Which of these 8 yttrium-doped crystals comes to a change in volume per atom of 1.07 %, within 0.10 %? Each is calculated in turn with PET-OMat-S using UPET.

The candidates and their distances to the site's neighbours, as found in earlier calculations, are these:

```
candidate,crystal structure,defect,mean distance to neighbours (Å)
ZrMo2,cubic Laves,"Y-doped, cell of 24 atoms",3.224
ZrWC,P3m1,"Y-doped, cell of 27 atoms",2.359
BaO2,I4/mmm,"Y-doped, cell of 24 atoms",2.616
BaSrNb2O6,Fm-3m,"Y-doped, cell of 40 atoms",2.852
BaPd2As2,I4/mmm,"Y-doped, cell of 25 atoms",3.406
La2Ti2O7,Cmc2_1,"Y-doped, cell of 44 atoms",2.712
BaZrO3,I4/mcm,"Y-doped, cell of 40 atoms",2.232
LiNbO3,R3c,"Y-doped, cell of 40 atoms",2.241
```

Earlier results for yttrium-doped crystals show that those with a larger distance to the site's neighbours mostly have a smaller change in volume per atom. This guides the choice among the candidates.

The calculation for Y-doped BaSrNb2O6, the first candidate, gives 0.20 %. Too low. The next candidate should have a smaller distance to the site's neighbours, so we take Y-doped BaO2 (2.616 Å). Its result is −0.32 %. The result for Y-doped BaO2 moved away from the target, against the rule of thumb. So the distance to the site's neighbours is not all that counts, and the search continues. Since the value falls short of the target, Y-doped LiNbO3 follows, with a smaller distance to the site's neighbours of 2.241 Å. It yields 3.67 %. The last two results, joined by a straight line, reach the target at a distance to the site's neighbours of about 2.485 Å. Next comes Y-doped ZrWC, the closest left at 2.359 Å, which gives 1.08 %. That settles the search: this crystal is the one wanted.